We sought the crystal among 11 crystals that contain gallium whose band gap is 3.07 eV, within 0.07 eV. The band gap was calculated for one candidate at a time with PBEsol in FLEUR MaX-R8.1. The geometries come from an earlier relaxation with r2SCAN. The following table lists the mean atomic mass, which is known for every candidate.

```json
[
  {"candidate": "Mn3Ga (Cu3Au type)", "mean atomic mass (u)": 58.6},
  {"candidate": "GaAs (rock salt)", "mean atomic mass (u)": 72.3},
  {"candidate": "GaBN2 (P-4m2)", "mean atomic mass (u)": 27.1},
  {"candidate": "Ga2InN3 (P6_3mc)", "mean atomic mass (u)": 49.4},
  {"candidate": "Nb2GaC (R-3m)", "mean atomic mass (u)": 66.9},
  {"candidate": "Li2GaAu (F-43m)", "mean atomic mass (u)": 70.1},
  {"candidate": "Ga3SbAsP (Imm2)", "mean atomic mass (u)": 72.8},
  {"candidate": "ZnGa2GeN4 (I-42m)", "mean atomic mass (u)": 41.7},
  {"candidate": "MgZnGaAgS4 (I-4)", "mean atomic mass (u)": 49.4},
  {"candidate": "Al2Ga2SbAs3 (Cmm2)", "mean atomic mass (u)": 67.5},
  {"candidate": "Ta3Nb3Ga4 (Amm2)", "mean atomic mass (u)": 110.0}
]
```

Among crystals that contain gallium, a higher mean atomic mass mostly goes with a smaller band gap, according to earlier results. We use this to guide the search.

Li2GaAu was calculated first and gave a band gap of 0.00 eV. With the result below the target, we turned to ZnGa2GeN4, whose mean atomic mass of 41.7 u is lower. It yielded 1.66 eV. Since the value was below the target, we chose a crystal with a lower mean atomic mass. The choice was GaBN2, at 27.1 u, which gave 3.03 eV. It is therefore the crystal that was looked for. The search required three runs.